The question is which pressure gives Zr2TiO6 (Immm) a band gap of 1.85 eV, to within 0.01 eV. I answered it with LDA calculations in Quantum ESPRESSO 7.5. Runs are only available at 0, 2.5, 5, 7.5 and 10 GPa.

First run at 0 GPa, result 1.78 eV. 5 GPa comes next, because the first run sat at the limit of the settings and fell short, leaving only one side. It gives 1.83 eV. A straight line through the last two runs reaches the target at about 7.0 GPa. The nearest available setting is 7.5 GPa, which gives 1.85 eV. That is close enough, so the search stops after three runs.

Full list of runs, in the order in which they were done:

| pressure (GPa) | band gap (eV) |
|---|---|
| 0 | 1.78 |
| 5 | 1.83 |
| 7.5 | 1.85 |